Which of 14 crystals of four elements has a band gap of 2.103 eV, within 0.200 eV? Candidates are calculated one at a time, using SCAN in GPAW. The geometries are PBEsol-relaxed.

Below, each candidate appears with its known mean atomic mass.

```
candidate   structure  mean atomic mass (u)
AlIn3As2P2         Cm                 72.90
BaSrTi2O6         R3m                 41.67
La2GaInO6          R3                 55.84
Si5SnPbC5          Cm                 43.87
HfTiPb2O6        P4mm                 73.68
AlGaIn2As4       P3m1                 78.25
AlGa2InO6          R3                 37.72
CoCu2SnS4       I-42m                 54.12
BaSrTi2O6       Fm-3m                 41.67
Ti2Pt2SnPb      P-4m2                135.30
LiLaSO         P4/nmm                 48.48
ScGa2InO6          R3                 39.52
Al2GaB3N6        P31m                 20.01
Li2ScInO4       P-3m1                 29.71
```

Earlier results for crystals of four elements show a trend. Those with a higher mean atomic mass mostly have a smaller band gap. This guides the choice.

Candidate one is La2GaInO6. Result: 3.808 eV. The value lies above the target. A candidate with a higher mean atomic mass is needed. HfTiPb2O6, at 73.68 u, gives 2.067 eV. This crystal meets the target of 2.103 eV. The search stops.